For TiPt2Se4S2 (single layer), the aim is to find the strain along a shortest lattice vector under uniaxial stress at which the band gap comes to 0.933 eV within 0.010 eV. Calculations with SCAN, carried out in VASP, settle the matter. Before these calculations were made, the structures had been relaxed with a different method, r2SCAN. The search is confined to the settings -2, -1, 0, +1 and +2 %, since these are the only ones at which a run can be made.

We begin at +1 %, where the calculation gives 0.987 eV. Being too high, this calls for a change of setting, but its direction cannot be told from one run. A second run at 0 % gives 0.927 eV. The value is within the tolerance, so the search stops at this point. Interpolating between the runs, one would reach exactly 0.933 eV at about +0.10 %.